For Sc3Co2Si3 (Cmcm), the question is which pressure yields a lattice parameter a of 3.81 Å within 0.01 Å. Calculations with PET-OMAD-S, carried out in UPET 0.3.1, provide the answer. No settings other than 0, 2.5, 5 and 10 GPa were considered in the runs.

At 0 GPa, the initial run returns 3.88 Å.

The current value is too high, and the physics offers a clear guide here: pressure usually shortens the lattice parameters. Following this, the search turns to 5 GPa, where the value is 3.84 Å.

A straight line through the last two runs reaches the target at about 8.7 GPa. The nearest available setting is 10 GPa, which gives 3.80 Å.

With the result now inside the tolerance, the search ends. It required three runs in all.